# Target band gap for AlGaIn6N8 (P3m1) and the biaxial strain in the (0001) plane that gets there

Runs with PBEsol+D3(BJ) in SIESTA 5.4.2 are used to pin down the biaxial strain in the (0001) plane at which the band gap of AlGaIn6N8 (P3m1) equals 0.378 eV, to within 0.005 eV. The geometries used here come from an earlier relaxation with r2SCAN. For reference, the available settings are -1.2, 0, +1.2 and +2.4 %, and no others.

Starting at 0 %, the result is 0.393 eV.

As the value is too high and a single run gives no direction, the next run is at +1.2 %. It comes out at 0.381 eV. Inside the tolerance, so no further runs are needed. Two runs in all.